## Search over share of Ge replaced by Sn for a target mean nearest-neighbour distance of SiGe3O8 (C2/m)

It is to be determined at which share of Ge replaced by Sn the mean nearest-neighbour distance of SiGe3O8 (C2/m) is 1.8544 Å, with a tolerance of 0.0030 Å. SevenNet-l3i5+D3(BJ) calculations in SevenNet are used for this. The choice of setting is confined to 0, 33.3, 66.7 and 100 %, as runs cannot be performed anywhere else.

A first run was made at 66.7 %, giving 1.8634 Å. A second run at 100 % was needed, because the value was too high and one run alone gives no direction. It yielded 1.9087 Å. Since the last step moved away from the target, a run on the other side, at 33.3 %, was made and gave 1.8492 Å. The search is concluded without a suitable setting being found. The target, 1.8544 Å, falls between the results for 33.3 % and 66.7 %, but both lie outside the tolerance. The best result is 1.8492 Å, obtained with 33.3 %, and the target would be reached at about 46 % by linear interpolation.